# A target band gap among crystals of three elements

Which of 9 crystals of three elements has a band gap of 3.106 eV, within 0.100 eV? The band gap is calculated with HSE12s in the unnamed plane-wave code for one candidate at a time. All calculations start from structures relaxed beforehand with r2SCAN.

The candidates and their known mean atomic mass are listed in the table below.

| candidate | structure | mean atomic mass (u) |
|---|---|---|
| TiV7O16 | P1 | 27.5 |
| Zn5Cd2Te7 | R3m | 103.2 |
| Ti5V3O16 | P1 | 27.0 |
| Zn5Cd2Se7 | R3m | 78.9 |
| Sn2SeS3 | C2 | 68.8 |
| NiSnSb | Pmn2_1 | 99.7 |
| Nb3Co2Cu | P4/mmm | 76.7 |
| CaPt6B2 | P6/mmm | 136.9 |
| Sn2Se3S | C2 | 84.4 |

Among crystals of three elements, a higher mean atomic mass mostly goes with a smaller value of band gap, according to earlier results. The search makes use of this. For NiSnSb, the first candidate, the calculation gives 0.000 eV. Too low a value calls for a lower mean atomic mass, so Ti5V3O16 (27.0 u) follows. It gives 3.115 eV. The crystal therefore meets the requirement, and no further candidate is examined.